**Screening films that contain silicon for a target work function**

The question here is which of 10 films that contain silicon has a work function of 4.47 eV, within 0.03 eV. The work function is calculated for one candidate at a time with PBEsol in the unnamed code.

Earlier calculations already provide the mean nearest-neighbour distance for every candidate, and these values are collected in the following table.

```
candidate        crystal structure                     film  mean nearest-neighbour distance (Å)
Co2Si(100)                    Pnma                    9.6 Å                                 2.28
Ru2Si(100)                    Pnma                    5.2 Å                                 2.43
Ni2PdPtSi4(010)                  –  12 Å, Pd at the surface                                 2.32
TiIrSi2(100)                Pmn2_1                    5.9 Å                                 2.45
Si6GeC(11-20)                  R3m                    5.5 Å                                 2.17
TaSiGe(0001)                     –   9 Å, Si at the surface                                 2.58
Si3C(11-20)                    R3m                    5.1 Å                                 1.98
SiC4(10-11)                   R-3m                    9.5 Å                                 1.57
CoSi2(111)                fluorite                    9.2 Å                                 2.29
Co2PdSi6(10-10)              P-3m1                    9.8 Å                                 2.28
```

Since, among films that contain silicon, the work function has mostly been smaller where the mean nearest-neighbour distance is larger, the workflow takes this into account when choosing the next candidate. The first calculation, for Ni2PdPtSi4(010), yields 4.42 eV. Since the result lies below the target, a crystal with a smaller mean nearest-neighbour distance is taken next: Co2Si(100), at 2.28 Å, which gives 4.47 eV. With this value the crystal meets the requirement, and no further candidates need to be calculated.